Locating the biaxial strain in the (0001) plane at which MoN (NiAs type) reached the desired mean nearest-neighbour distance

In this section, the biaxial strain in the (0001) plane was sought at which the mean nearest-neighbour distance of MoN (NiAs type) reached 2.1765 Å to within 0.0007 Å. The runs were made with PBE+rVV10L in VASP. Calculations could be performed at 0, +0.5, +1 and +1.5 %, and at these settings alone.

Starting at +1 %, the calculation gave 2.1821 Å. Because stretching a crystal usually moves its atoms apart, and the value up to this point was too high, 0 % was taken as the next setting. It yielded 2.1748 Å. Because the target fell between the results obtained at 0 % and +1 %, the following run was made at +0.5 %. It gave 2.1785 Å. The results for 0 % and +0.5 %, two neighbouring settings, bracketed the target of 2.1765 Å without either lying within the tolerance, so no setting was found. The closest result, 2.1748 Å, came from 0 %. A linear estimate put the crossing at about +0.23 %.